Goal: the pressure where Si2GeO6 (C222)'s volume per atom comes to 14.153 Å³, within 0.070 Å³. Calculations are done with PET-MAD-S 1.6 in UPET. The available settings are 0, 3, 6 and 12 GPa, and no others.

We begin at 0 GPa and get 14.522 Å³. The current value is too high. Physics tells us that pressure lowers the volume per atom. This points to 3 GPa, which gives 14.173 Å³. This is within the tolerance of the target value. We stop here after two runs.